The lattice parameter a of Mn3Fe3GeSn (P-6m2) as a function of pressure: locating a target value

Using CHGNet 0.3.0 in the chgnet package, we search for the pressure at which the lattice parameter a of Mn3Fe3GeSn (P-6m2) equals 5.2006 Å, give or take 0.0070 Å. Since calculations could be done at 0, 2.5, 5 and 10 GPa only, the question must be answered among these values.

A first calculation at 0 GPa yields 5.2691 Å. Because pressure usually shortens the lattice parameters and the current value is too high, the search moves to 5 GPa. The result there is 5.1964 Å. The result is therefore acceptable and no further runs are needed. For the record, interpolating between the runs gives about 4.71 GPa as the setting for exactly 5.2006 Å.